Crystals that contain arsenic screened for a wanted elastic constant C33

This section identifies which of 13 crystals that contain arsenic has an elastic constant C33 of 61.3 GPa, within 2.0 GPa. We calculated candidates one by one with SevenNet-0+D3(BJ) in SevenNet 0.13.0.

The candidates and their mean nearest-neighbour distance, taken from earlier calculations, are given below.

```
candidate,structure,mean nearest-neighbour distance (Å)
GaInAs2,R3m,2.511
Al3SbAs2,P3m1,2.490
AlGa2InSbAs3,R3m,2.513
ZnGa2SiAs4,I-42m,2.406
AlGa4As4P,R3m,2.423
Sb2As2Te5Se,R3m,2.912
InAsO4,P3_121,1.778
AlGa3Sb2As2,P3m1,2.502
SbAsTeSe2,R3m,2.779
ZnAlAsSe,R3m,2.426
Al2SbAs,P-4m2,2.516
Lu2AsPO8,I-4m2,1.732
CaInAs,P3m1,2.832
```

Earlier results for crystals that contain arsenic show that those with a larger mean nearest-neighbour distance mostly have a lower elastic constant C33. We used this to guide the choice. For Al2SbAs, the first candidate, the elastic constant C33 is 88.7 GPa. To lower the result, we chose SbAsTeSe2, whose mean nearest-neighbour distance is larger (2.779 Å). This gives 62.3 GPa. Its value matches 61.3 GPa within the tolerance, so this crystal is the one we looked for.